Which biaxial strain in the (100) plane gives W2Mo2Te5Se2S (Cm) the wanted in-plane stress

Target: an in-plane stress of 2.1 GPa, within 0.4 GPa, for W2Mo2Te5Se2S (Cm). Setting varied: biaxial strain in the (100) plane. Method: r2SCAN+rVV10 in the unnamed code. The accessible settings are limited to -2.4, -1.2, +1.2 and +2.4 %.

The search starts at +2.4 %, which gives 4.1 GPa. So far the result is too high. Because more stretching needs more tensile stress, the search moves to +1.2 %. The result there is 2.1 GPa. The value falls within the tolerance, and no further runs are needed.